Which of the crystals that contain oxygen meets a target density

One at a time, 12 crystals that contain oxygen are calculated with PBEsol in VASP 6.6.1 until one reaches a density of 7.6 g/cm³, within 0.2 g/cm³. The table lists the known mean atomic mass of each candidate.

```json
[
  {"candidate": "AgO", "structure": "CsCl type", "mean atomic mass (u)": 61.93},
  {"candidate": "AuIrO2", "structure": "R-3m", "mean atomic mass (u)": 105.30},
  {"candidate": "Ba3Sr5Ti8O24", "structure": "P2", "mean atomic mass (u)": 40.43},
  {"candidate": "HfO2", "structure": "P-43m", "mean atomic mass (u)": 70.16},
  {"candidate": "Hf3TiO8", "structure": "Cmmm", "mean atomic mass (u)": 59.28},
  {"candidate": "Ba4Zr3HfO12", "structure": "Pm", "mean atomic mass (u)": 59.67},
  {"candidate": "Hf2Pd2Se2Br2O3", "structure": "P6mm", "mean atomic mass (u)": 85.05},
  {"candidate": "Hf3TiO8", "structure": "Pmm2", "mean atomic mass (u)": 59.28},
  {"candidate": "Cu2O", "structure": "antifluorite", "mean atomic mass (u)": 47.70},
  {"candidate": "GaO", "structure": "P6_3/mmc", "mean atomic mass (u)": 42.86},
  {"candidate": "SrCoO3", "structure": "cubic perovskite", "mean atomic mass (u)": 38.91},
  {"candidate": "MgPbO2", "structure": "I-42d", "mean atomic mass (u)": 65.88}
]
```

Earlier results for crystals that contain oxygen show that a higher mean atomic mass mostly goes with a higher density. This guides the choice.

The search starts with GaO, which gives 5.5 g/cm³. The value falls short of the target, which points to a higher mean atomic mass. Ba4Zr3HfO12, with 59.67 u, gives 6.8 g/cm³. Linear estimate: a mean atomic mass of about 70.01 u. Nearest remaining candidate: HfO2, at 70.16 u, giving 10.9 g/cm³. The last two results, joined by a straight line, place the target at a mean atomic mass of about 61.72 u. AgO, at 61.93 u, is nearest and gives 9.1 g/cm³. The search ends without a match. The results so far and the rule that guided the search indicate that the wanted crystal should have a mean atomic mass between 59.67 u and 61.93 u, but no untried candidate falls in that range. The closest result was that of Ba4Zr3HfO12, at 6.8 g/cm³.